Search of crystals that contain gallium for a crystal of given effective electron mass

Using LDA in SIESTA 5.4.2, I calculate the effective electron mass of one candidate at a time, looking among 8 crystals that contain gallium for a value of 0.11 mₑ within 0.01 mₑ. All calculations start from structures relaxed with PBE.

Earlier calculations supply the following band gaps for the candidates.

```
candidate     structure  band gap (eV)
AlGa2In3AsP5         P1           0.64
GaIn2P3          Cmc2_1           0.66
Ga3As2P            P3m1           0.39
AlGa3InP5           R3m           1.05
Al2GaAsP2          P3m1           1.16
Al2Ga3In3P8        P3m1           0.69
Al4GaSb5            R3m           0.47
Ga7AsP6            Imm2           1.24
```

Among crystals that contain gallium, a larger band gap has mostly gone with a larger effective electron mass in earlier results. This guides which candidate I try next.

The first candidate is Ga3As2P, and its effective electron mass comes out as 0.03 mₑ.

Below the target, so the next candidate should have a larger band gap. AlGa2In3AsP5, at 0.64 eV, gives 0.07 mₑ.

Too low. I pick GaIn2P3, with a larger band gap of 0.66 eV, and get 0.05 mₑ.

For GaIn2P3, the value went the wrong way, which shows that the band gap is only part of the picture. Since the value falls short, I move to a larger band gap and choose Al2Ga3In3P8 (0.69 eV). The result is 0.12 mₑ.

The result is close enough to 0.11 mₑ. I take this crystal as the answer.